### Pressure as a control on the mean nearest-neighbour distance of Sr2NbInO6 (Fm-3m)

Which pressure gives Sr2NbInO6 (Fm-3m) a mean nearest-neighbour distance of 2.180 Å, within 0.001 Å? We answer this with PBE calculations in VASP. We treat the settings as a discrete list: 0, 1.5, 3 and 4.5 GPa. A run at any value outside this list is not possible.

The first run, at 3 GPa, gives 2.173 Å. The last value is too low, and pressure usually brings the atoms closer together. So we step to 1.5 GPa, where the calculation returns 2.179 Å. This result meets the target within the tolerance, and the search ends.